For HfWN2 (P-6m2), the share of W replaced by Mo was sought at which the lattice parameter a equalled 2.985 Å to within 0.002 Å. The runs used r2SCAN in VASP 6.6.1. Calculations could be carried out only at 0, 33.3, 66.7 and 100 %.

The first run, at 66.7 %, gave 2.970 Å.

As the value fell short of the target and one run could not show the direction, a second run was made at 100 %. It returned 2.984 Å. This value was accepted as within the tolerance, which ended the search.